The question addressed was at which share of Te replaced by Se the ionisation energy of HfTeS (single layer) attains 5.1 eV, within 0.1 eV. It was answered by r2SCAN calculations performed with GPAW 26.7.0. The accessible settings are restricted to 0, 25, 50, 75 and 100 %, and no runs are possible at any other value.

A first calculation was made at 75 %, yielding 5.8 eV.
The first value lies above the target. To establish which way to proceed, a second run was carried out at 50 %. The result was 5.7 eV.
Although the change was in the right direction, it was insufficient. A run at 25 %, further on, yielded 5.3 eV.
The target was approached but not reached. The setting was therefore advanced to 0 %, which gave 5.1 eV.
This lies within the tolerance, and the search is ended.